Calculations with PBE+D3(BJ), performed in GPAW, are used to find the biaxial strain in the (0001) plane that brings the strain normal to the plane of Al2PN (R3m) to 1.08 % within 0.10 %. Only the settings -2, -1, +1 and +2 % could be sampled in the runs.

Starting at +1 %, the calculation yields -0.43 %.

It is known that a crystal that is stretched in a plane usually gets thinner across it. With the value so far too low, -1 % was therefore calculated next, giving 0.53 %.

Assuming a linear dependence between the last two points, the target would be reached at about -2.1 %. At -2 %, the nearest setting available, 1.06 % is obtained.

The target of 1.08 % is met at -2 %, where 1.06 % is obtained.

The calculations discussed in this section are collected below, listed in the order in which they were made.

<table>
<tr><th>strain (%)</th><th>normal strain (%)</th></tr>
<tr><td>1</td><td>-0.43</td></tr>
<tr><td>-1</td><td>0.53</td></tr>
<tr><td>-2</td><td>1.06</td></tr>
</table>